This search goes through 9 crystals of three elements to find an effective electron mass of 0.28 mₑ, within 0.02 mₑ. One candidate is calculated at a time, using PBE in GPAW 26.7.0. Known values of the band gap, from earlier calculations, are listed for each candidate below.

```
candidate         structure  band gap (eV)
ZnSO4                 F-43m           4.27
Zn2CdSe3               P3m1           0.71
In3BiO6                  R3           1.75
YGaP2                  P3m1           0.70
Cd4PbSe5               Imm2           1.17
AlAgTe2               I-42d           1.04
BiSbTe3                  C2           0.35
TiGeO3     cubic perovskite           1.98
CdCO3                  R-3c           2.67
```

Among crystals of three elements, a larger band gap mostly goes with a larger effective electron mass, according to earlier results. The search uses this as a guide.

The first candidate is ZnSO4. Its effective electron mass comes out as 0.51 mₑ.

That is too high, so the next candidate has a smaller band gap: CdCO3, with 2.67 eV. It gives 0.57 mₑ.

This is against the rule of thumb: CdCO3 lies further from the target. Other factors besides the band gap matter. The search continues. Since the value is too high, Cd4PbSe5 is chosen next for its smaller band gap, 1.17 eV. It gives 0.67 mₑ.

For Cd4PbSe5 the value went the wrong way, contrary to the rule of thumb. The band gap alone does not decide the outcome, and the search continues. Since the value is too high, BiSbTe3 is chosen next for its smaller band gap, 0.35 eV. It gives 0.29 mₑ.

The result meets the target value 0.28 mₑ. This crystal is the one sought, found after four runs.